This brief records a search for the biaxial strain in the (0001) plane that brings the density of states near the Fermi level of NbVC2 (P-6m2) to 0.52 states/eV per atom, to within 0.01 states/eV per atom, using PBEsol as implemented in VASP 6.6.1. Calculations are available only at the following settings: -3, -2, -1 and 0 %.

The first run, at 0 %, gives 0.49 states/eV per atom.

An extreme setting was used for the first run, and the resulting value fell short of the target. The remaining settings all lie on one side of it. Of these, -1 % came next and gave 0.52 states/eV per atom. The target is thereby reached within the tolerance, which ends the search after a total of two runs.